Determination of the biaxial strain in the (110) plane that yields a target mean nearest-neighbour distance in GeC (zinc blende)

This section determines the biaxial strain in the (110) plane at which the mean nearest-neighbour distance of GeC (zinc blende) equals 1.943 Å to within 0.002 Å, using PET-OMAD-S calculations in UPET. Only the settings -2.25, -1.5, -0.75 and 0 % are accessible to the calculations.

The initial run is made at 0 % and yields 1.976 Å.

The current value is too high. It is known that stretching a crystal usually moves its atoms apart. The search therefore moves to -0.75 %, which yields 1.965 Å.

From a linear estimate based on the last two runs, the target lies at about -2.25 %. The next run is therefore made at -2.25 %, the nearest available setting, and gives 1.942 Å.

This value meets the target of 1.943 Å within the tolerance, and no further run is needed.